### Which pressure gives Cu (fcc) the wanted linear thermal expansion coefficient at 300 K

The task is to find the pressure that gives Cu (fcc) a linear thermal expansion coefficient at 300 K of 13.84 ×10⁻⁶/K within 0.09 ×10⁻⁶/K. Each run is a PET-OMAD-S calculation in UPET 0.3.1. Only 0, 1.5, 3, 4.5 and 6 GPa are available as settings for the runs.

At 0 GPa, the first calculation gives 15.72 ×10⁻⁶/K. The first result, taken at the outermost setting, exceeded the target. The search can only move one way from there, so 1.5 GPa followed, giving 15.03 ×10⁻⁶/K. Drawing a straight line through the last two results gives roughly 4.1 GPa. The next run is at 4.5 GPa, the nearest available setting, and gives 14.20 ×10⁻⁶/K. From the last two runs, a linear estimate lands at about 5.8 GPa. At 6 GPa, the closest setting available, the result is 13.88 ×10⁻⁶/K. This is close enough to 13.84 ×10⁻⁶/K, and the search ends after four runs.